**A target mean nearest-neighbour distance among crystals of three elements**

Calculations with PET-OMat-S in UPET are used, one candidate at a time, to find which of 11 crystals of three elements has a mean nearest-neighbour distance of 2.355 Å to within 0.030 Å.

Each candidate's mean atomic mass is known in advance, as the following table shows.

```
candidate  structure  mean atomic mass (u)
NdYO3           P3m1                  56.2
MgZn3O4           Pm                  35.6
NiPdSn2       Pmn2_1                 100.6
MnFeCo2         Imm2                  57.2
TiCu2Ag      Heusler                  70.7
Lu2Pd2Si      P4/mbm                 118.2
Y3ZrN4          Cmmm                  51.7
HgSbSe2         R-3m                 120.1
TaW2N3          Amm2                  98.4
Rb2SiF6        Fm-3m                  34.8
CaSeO4        I4_1/a                  30.5
```

For crystals of three elements, earlier results indicate that a higher mean atomic mass usually comes with a larger mean nearest-neighbour distance. The search uses this as a guide.

The first candidate is MnFeCo2, with a mean nearest-neighbour distance of 2.453 Å.

To bring the value down, the next candidate is Y3ZrN4, whose mean atomic mass is lower at 51.7 u. The result is 2.365 Å.

Since the result is close enough to the target of 2.355 Å, this is the crystal sought, found after two runs.